Looking through crystals that contain tantalum for a given formation energy

I want to find which of 11 crystals that contain tantalum has a formation energy of -3.245 eV/atom, within 0.100 eV/atom. I calculate the formation energy one candidate at a time with PBE in VASP.

The mean nearest-neighbour distance of each candidate is known from earlier calculations:

\begin{tabular}{lrr}
\hline
candidate & structure & mean nearest-neighbour distance (Å) \\
\hline
TaNbAsP & Cm & 2.5608 \\
TaC & P6\_3/mmc & 2.1458 \\
LuYTa2O8 & P2 & 1.9858 \\
TaCo2Cu & P4/mmm & 2.5442 \\
Ta3NbSe10 & Pmm2 & 2.4826 \\
YScTaNbO8 & C2 & 1.9593 \\
TaCo4Mo & F-43m & 2.4882 \\
TaSbO5 & Cc & 1.9426 \\
TaCu3Se2S2 & Cmm2 & 2.3680 \\
TaNbVN3 & Pm & 2.1658 \\
Ta5Nb5Si6 & I-4 & 2.5720 \\
\hline
\end{tabular}

I rely on a trend seen in earlier results for crystals that contain tantalum: those with a larger mean nearest-neighbour distance mostly have a higher formation energy.

I start with TaNbAsP, which gives -0.795 eV/atom. The result is too high. Next is LuYTa2O8, whose mean nearest-neighbour distance is smaller at 1.9858 Å, and it gives -3.291 eV/atom. I stopped here, since this crystal fits the target of -3.245 eV/atom.